Which of 9 crystals of space group P3m1 that contain phosphorus has a minimum optical phonon frequency of 66.6 cm⁻¹, within 2.0 cm⁻¹? We calculate the minimum optical phonon frequency for one candidate at a time, with PBE+D4 in CP2K 2026.2.

Earlier calculations give the volume per atom of each candidate:

```
candidate  volume per atom (Å³)
AlIn2Sb2P                  29.9
Al2AsP                     21.5
In2AsP                     27.3
In3SbP2                    28.8
Cd2PCl                     28.2
Hg2PCl                     28.7
GaBPN                      11.8
Al2SbP                     24.4
AlIn2AsP2                  24.7
```

We can use a trend from earlier results: in crystals of space group P3m1 that contain phosphorus, a larger volume per atom usually comes with a lower minimum optical phonon frequency.

Candidate one is AlIn2Sb2P, and its minimum optical phonon frequency is 31.4 cm⁻¹. That is too low, so the next crystal should have a smaller volume per atom: AlIn2AsP2, with 24.7 Å³. It gives 43.3 cm⁻¹. The result is below the target, so we move to a smaller volume per atom. The crystal Al2AsP, at 21.5 Å³, gives 85.7 cm⁻¹. Fitting a straight line to the last two points suggests a volume per atom of about 22.9 Å³. The candidate closest to that is Al2SbP (24.4 Å³): 65.2 cm⁻¹. That is close enough to the target of 66.6 cm⁻¹, so this crystal is the answer.